**A step-by-step search among point defects in crystals that contain silicon for a target defect formation energy**

Here is our question. Which of 16 point defects in crystals that contain silicon has a defect formation energy of 5.23 eV, within 0.30 eV? We calculate the defect formation energy for one candidate at a time, using PBE in VASP.

Earlier calculations give the outward shift of the neighbours of each candidate. The table below lists these values.

```
candidate   crystal structure                                                defect  mean outward shift of neighbours (Å)
PdPtSi2                P2_1/m                   Pt-on-Pd antisite, cell of 32 atoms                                  0.01
Si3C2                    R-3m             C vacancy (site 2 of 2), cell of 39 atoms                                 -0.02
TiSiO4                  F-43m                          Ti vacancy, cell of 23 atoms                                  0.14
CoNi2RuSi8             P4/mmm                          Ni vacancy, cell of 23 atoms                                 -0.02
Si3GeSn2                 Imm2  Sn vacancy (next to 2 Si and 2 Sn), cell of 29 atoms                                 -0.45
WSiC2                  P6_3mc             C vacancy (3-fold site), cell of 31 atoms                                 -0.11
Mo3Si                   Pm-3n                          Si vacancy, cell of 31 atoms                                 -0.03
Si3N4                   Fd-3m            Si vacancy (6-fold site), cell of 27 atoms                                  0.15
BaSi2                    Pnma            Si vacancy (site 3 of 3), cell of 23 atoms                                 -0.09
Mg2SiGeO6                  R3     Ge-on-Mg antisite (site 1 of 2), cell of 40 atoms                                  0.11
WMoSi2Ge2                P4mm                          Mo vacancy, cell of 23 atoms                                 -0.03
PdPt2IrSi4                 Pm            Si vacancy (site 1 of 4), cell of 31 atoms                                  0.01
SiGeO4                     Pc                   Si-on-Ge antisite, cell of 24 atoms                                 -0.13
WMoSi4                 P4/mmm                   Si-on-Mo antisite, cell of 24 atoms                                  0.03
TiSi                     Pnma                   Ti-on-Si antisite, cell of 32 atoms                                  0.05
ZrPtSi                   Pnma                   Si-on-Pt antisite, cell of 24 atoms                                  0.01
```

The outward shift of the neighbours is a good guide here. For point defects in crystals that contain silicon, earlier results show that a larger outward shift of the neighbours mostly means a higher defect formation energy. We choose candidates with this in mind. We start with the Si vacancy in Mo3Si. The calculation gives 3.41 eV. This result is too low. So we pick a crystal with a larger outward shift of the neighbours. We choose the Si-on-Mo antisite in WMoSi4, whose outward shift of the neighbours is 0.03 Å. It gives 5.30 eV. Here we have found the crystal we were looking for. No more candidates need checking.